Here we search for the biaxial strain in the plane normal to [001] that gives GeS (GeS type) a pressure of −0.57 GPa, with a tolerance of 0.07 GPa, by running PBE+D3(BJ) calculations in the unnamed code. Runs are available at -1.84, +0.18, +1.25 and +1.69 % and at no other settings.

We start at +0.18 % and get −0.09 GPa. A value that is too high can be corrected with some basic physics: stretching a crystal lowers the pressure in it. So we move to +1.25 %. This gives −0.54 GPa. This is close enough: +1.25 % gives −0.54 GPa, so the target of −0.57 GPa is met after two runs.